Calculations with PBEsol in VASP serve to locate the biaxial strain in the (0001) plane at which MgGeN2 (P3m1) reaches a mean nearest-neighbour distance of 1.883 Å, within 0.001 Å. Only the settings -0.5, 0, +0.5 and +1 % were available for the runs.

Starting at 0 %, the calculation gives 1.875 Å. So far the result is too low, and because stretching a crystal usually moves its atoms apart, the search moves to +0.5 %. There the calculation gives 1.879 Å. A straight line through the last two runs reaches the target at about +1.00 %. The nearest available setting is +1 %, which gives 1.883 Å. Here the target of 1.883 Å is met within the tolerance, after three runs in total.